Which of 11 crystals that contain iron has a quasiparticle mass enhancement of 4.147, within 0.100? We calculate the quasiparticle mass enhancement of one candidate at a time with PBEsol+DMFT in w2dynamics 1.1.5 on the bands of Quantum ESPRESSO 7.5. Before these calculations, r2SCAN relaxes the crystal structures. DMFT describes the paramagnet at 600 K.

Earlier calculations already give the maximum instantaneous d-shell moment of each candidate, listed below.

| candidate | max. instantaneous moment of a d shell (μB) |
|---|---|
| FeSb (P6/mmm) | 2.2 |
| FeSe4 (C2/m) | 1.6 |
| FeGePb (P4/mbm) | 2.3 |
| FeRu5Sn6 (C2/m) | 2.8 |
| Fe7Cu (Fm-3m) | 2.4 |
| FeGePb (Ima2) | 2.3 |
| Fe2SiGe (P2_1) | 1.7 |
| MnFe (P4/mmm) | 2.1 |
| CaFeAsF (P4/nmm) | 1.9 |
| Al3Fe4 (I4/mmm) | 2.2 |
| Fe2Se3 (R-3c) | 1.8 |

Among crystals that contain iron, a larger maximum instantaneous d-shell moment mostly goes with a larger quasiparticle mass enhancement, according to earlier results. The search uses this to pick its next candidate.

For FeSb, the first candidate, the calculation returns 3.460.

The result falls short. The next candidate, Fe7Cu, has a larger maximum instantaneous d-shell moment of 2.4 μB and yields 4.794.

Since the value lies above the target, we choose FeGePb (P4/mbm) for its smaller maximum instantaneous d-shell moment, 2.3 μB. Its result is 4.194.

This is the crystal the search is after, found after three runs.